## Au2Bi (cubic Laves): adjusting pressure to reach a set elastic constant C12

This search aimed to find the pressure that brings the elastic constant C12 of Au2Bi (cubic Laves) to 115.08 GPa, within 2.00 GPa. All runs used PET-OMAD-S in UPET. Runs were only possible at 0, 2, 4 and 6 GPa.

Starting at 0 GPa, we obtained 106.31 GPa. After the first run at the end of the range gave too low a value, the only settings left were on one side of it. We ran 2 GPa next. The result was 115.29 GPa. This was within the tolerance, so the search ended after two runs.